The question is which of 12 crystals of space group Amm2 has a formation energy of −1.71 eV/atom, within 0.08 eV/atom. Candidates were calculated one after another with PBEsol using VASP. The candidates are listed below together with their mean nearest-neighbour distance, as determined in earlier calculations.

\begin{tabular}{lr}
\hline
candidate & mean nearest-neighbour distance (Å) \\
\hline
Ta2NbTl3B2O12 & 1.85 \\
RhRu7 & 2.62 \\
CuAg4AuSn2 & 2.85 \\
Zr2HfVSe8 & 2.53 \\
TaSbO5 & 1.93 \\
MoPbSeO3 & 2.09 \\
Ca2CdSb & 3.09 \\
ScZr3B2C4 & 1.80 \\
TaPb2BiO6 & 2.07 \\
TiTaAl3Co & 2.67 \\
Al2CoNi4Si3 & 2.39 \\
NbWSi3Ge & 2.65 \\
\hline
\end{tabular}

The selection was guided by earlier results for crystals of space group Amm2, in which a larger mean nearest-neighbour distance is mostly accompanied by a higher formation energy.

1. A value of −0.57 eV/atom was obtained for the first candidate, Al2CoNi4Si3.
2. This result is too high, so a candidate with a smaller mean nearest-neighbour distance was taken next: Ta2NbTl3B2O12, with a mean nearest-neighbour distance of 1.85 Å. It gave −2.34 eV/atom.
3. By a linear estimate from the two latest results, the target corresponds to a mean nearest-neighbour distance of about 2.04 Å. The closest remaining candidate, TaPb2BiO6 at 2.07 Å, yielded −1.74 eV/atom.

The result matches the target of −1.71 eV/atom, and the search among the crystals was ended.